# Finding the biaxial strain in its plane that gives HfBrN (single layer) the wanted band gap

We look for the biaxial strain in its plane that gives HfBrN (single layer) a band gap of 1.99 eV, within 0.01 eV. Each run is a PBE calculation in Quantum ESPRESSO 7.5. The crystal structures were relaxed beforehand with another method, PBEsol. Only the settings 0, +1, +2 and +3 % can be used for the runs.

The search starts at 0 %, with a result of 2.17 eV. The result of the first run, at an end setting, is too high. This leaves settings on one side only. So +1 % is the next choice. It gives 2.07 eV. A straight line through the last two points crosses the target near +1.8 %. The closest setting we can run is +2 %. It gives 1.98 eV. This is close enough to 1.99 eV. We stop after three runs.